Exercise: which of 12 crystals that contain chlorine has a density of 5.41 g/cm³, within 0.10 g/cm³? The density is calculated one candidate at a time with PET-OMat-S+D3(BJ) in UPET 0.3.1. The table lists the known mean atomic mass of every candidate.

| candidate | mean atomic mass (u) |
|---|---|
| CuBiSCl2 (Cmcm) | 75.1 |
| MnH4SCl2O (C2) | 19.8 |
| CdHgBr2Cl2 (P2_1/m) | 90.6 |
| H3CCl (P2_1/c) | 10.1 |
| MgCl2 (CdI2 type) | 31.7 |
| HgICl (P-4m2) | 121.0 |
| TiBrCl (P4/nmm) | 54.4 |
| BeCl2 (CdI2 type) | 26.6 |
| AlCl3 (R-3) | 33.3 |
| Cs2Ca2BrCl5 (I4/mmm) | 60.3 |
| Cs2Ag4IBrCl4 (Pm) | 87.2 |
| CsRbAl2BrCl5 (Imm2) | 52.9 |

For crystals that contain chlorine, earlier results indicate that the density is mostly higher where the mean atomic mass is higher. The choice of candidates follows this trend.

Start with MnH4SCl2O. The result is 2.23 g/cm³. This is too low, so a crystal with a higher mean atomic mass is tried next: Cs2Ag4IBrCl4, whose mean atomic mass is 87.2 u. It gives 4.70 g/cm³. The result is below target, so a higher mean atomic mass is called for. CdHgBr2Cl2 has 90.6 u and comes out at 5.38 g/cm³. The search therefore ends with this crystal.